Selecting a crystal by substitution energy from indium-doped crystals

Among 11 indium-doped crystals, we look for one whose substitution energy equals 5.1 eV, within 0.2 eV, calculating one candidate after another with PET-OMat-S in UPET.

Earlier calculations give the change in volume per atom of each candidate, as listed below.

| candidate | crystal structure | defect | change in volume (%) |
|---|---|---|---|
| LiSi2N3 | Cmc2_1 | In-doped, cell of 36 atoms | 4.242 |
| Ti3PbO7 | P2_1/m | In-doped, cell of 44 atoms | -1.187 |
| TaMoN2 | P-6 | In-doped, cell of 36 atoms | 1.462 |
| Si6GeC5 | Pmm2 | In-doped, cell of 48 atoms | 2.124 |
| Mg4ZnO5 | Immm | In-doped, cell of 50 atoms | 2.276 |
| ScAuSi | P-6m2 | In-doped, cell of 24 atoms | 2.198 |
| MnSiN2 | Pna2_1 | In-doped, cell of 32 atoms | 2.796 |
| MgSnSb2 | R3m | In-doped, cell of 28 atoms | -0.286 |
| BaSrTi2O6 | Amm2 | In-doped, cell of 30 atoms | 3.042 |
| MgCN2 | R-3m | In-doped, cell of 64 atoms | 0.905 |
| Ba2AgSi3 | Fddd | In-doped, cell of 24 atoms | 2.620 |

Earlier results for indium-doped crystals show that those with a larger change in volume per atom mostly have a higher substitution energy. This guides the choice of the next candidate. The search begins with In-doped Mg4ZnO5. Its substitution energy comes out at 2.0 eV. Since the value is too low, the next choice is In-doped LiSi2N3, with a larger change in volume per atom of 4.242 %. The calculation returns 5.2 eV. That identifies the crystal in question, which ends the search after two runs.